Finding the biaxial strain in the (100) plane that gives Si5GeN8 (Pm) a set density

Goal: a density of 3.714 g/cm³ ± 0.009 g/cm³ for Si5GeN8 (Pm), by varying the biaxial strain in the (100) plane. Calculations: r2SCAN, the unnamed code. Runs can be made at -3.6, -2.4, -1.2 and 0 % only.

The first run, at -1.2 %, gives 3.659 g/cm³.

Value too low. Since stretching a crystal usually lowers its density, next: -2.4 %, giving 3.717 g/cm³. The result is close enough to 3.714 g/cm³, so the search is complete after two runs.